**Which of the crystals that contain chlorine has the required band gap**

Among 8 crystals that contain chlorine, we want the one whose band gap lies within 0.08 eV of 1.66 eV. We calculate the band gap for one candidate at a time with optB88-vdW, using VASP 6.6.1. Before these calculations, all structures had been relaxed with PBEsol.

The mean atomic mass is already known for every candidate and is listed below.

```
candidate,structure,mean atomic mass (u)
Cs2TeCl6,Fm-3m,67.35
Cs2CuBiCl6,Fm-3m,75.10
Cs2PdCl4,P4/mmm,73.43
Cs2GeI3Cl3,R3m,91.72
Rb2PdCl4,P4/mmm,59.88
K2PdCl4,P4/mmm,46.63
Cs2SnI3Cl3,R3m,96.84
CaSnPbCl6,P312,64.30
```

Among crystals that contain chlorine, a higher mean atomic mass has mostly gone with a smaller band gap in earlier results, and this guides which candidate to try next.

We start with Cs2GeI3Cl3. It gives 0.20 eV.

The result falls short, so we pick CaSnPbCl6, with a lower mean atomic mass of 64.30 u. Its result is 2.90 eV.

The last two results, joined by a straight line, indicate a mean atomic mass of about 76.89 u. The next candidate is therefore Cs2CuBiCl6, whose mean atomic mass of 75.10 u is closest, and the calculation gives 0.95 eV.

According to a straight line through the two most recent results, the target corresponds to a mean atomic mass of about 71.17 u. The candidate closest to this value is Cs2PdCl4, with 73.43 u, and it produces 1.71 eV.

That result is within the tolerance, so this crystal is the one sought.